This section searches 12 crystals of space group I4mm for one with a Debye temperature of 387.37 K to within 20.00 K, calculating the Debye temperature of each candidate in turn with PBEsol in VASP.

For each candidate, the mean nearest-neighbour distance from earlier calculations is as follows.

```
candidate   mean nearest-neighbour distance (Å)
Hf2NbC2N                                  2.244
YNbPd                                     2.837
VSiGe                                     2.578
HfTiN2O                                   1.920
Y2Sc4InN7                                 2.220
SrMg2InGe                                 2.869
VWGe                                      2.639
CaIrSi3                                   2.497
ZrTiVN3                                   2.054
ZrHfZn                                    2.872
K4Mg4SbAs3                                2.979
SrMg2InSn                                 2.996
```

Trend for crystals of space group I4mm from earlier results: larger mean nearest-neighbour distance, mostly lower Debye temperature. The search follows this trend. The search begins with ZrHfZn, for which the calculated Debye temperature is 273.98 K. Since the result falls short of the target, the search turns to VWGe, whose mean nearest-neighbour distance is smaller, at 2.639 Å. Its result is 375.25 K. This meets the target within the tolerance, and the search among the crystals ends here.